**How the band gap of Si3Ge (P3m1) responds to biaxial strain in the (0001) plane**

The aim is to find the biaxial strain in the (0001) plane at which the band gap of Si3Ge (P3m1) reaches 0.20 eV, within 0.01 eV. Calculations with PBEsol in PySCF answer this. The atomic positions and cell shapes were taken from a prior r2SCAN relaxation. Calculations could be carried out at -3, -2, -1 and 0 % and at no other settings.

The starting point is 0 %. It gives 0.42 eV. Since the first setting lies at one end of the range, a result that is too high leaves only one side open. The search moves to -1 %. This run gives 0.41 eV.

The target has not yet been reached in this direction. We go on to -2 %. The result is 0.30 eV. The last two runs suggest, on a straight line, a setting of about -2.9 %. The closest available choice is -3 %, which gives 0.20 eV. The search stops here. The setting -3 % yields 0.20 eV, meeting the target after four runs.